# Locating a crystal with a chosen elastic constant C12 among crystals that contain aluminium

The question is which of 8 crystals that contain aluminium has an elastic constant C12 of 32 GPa, within 4 GPa. We calculate the elastic constant C12 for one candidate at a time, with PBE in the unnamed code.

The table below lists the formation energy of each candidate, known from earlier calculations.

```
candidate           formation energy (eV/atom)
Sc3AlGaN5 (R3m)                        -1.3175
HfNbAlC (P-3m1)                        -0.6427
GaAlP2 (R3m)                           -0.5337
Y2Al5In (I4/mmm)                       -0.3961
ScAlGa2N4 (P-42m)                      -0.8920
La2YAl3O9 (P4/mmm)                     -3.2317
ScAlB2N4 (P-42m)                       -0.7481
Al5GaAs6 (P31m)                        -0.4596
```

Earlier results for crystals that contain aluminium show that those with a higher formation energy mostly have a lower elastic constant C12. This guides the choice of the next candidate.

Run 1: Al5GaAs6, which gives 44 GPa.

We are above the target and go to a higher formation energy: the calculation for Y2Al5In, with a formation energy of -0.3961 eV/atom, yields 31 GPa.

That meets the target of 32 GPa, so the search stops with this crystal.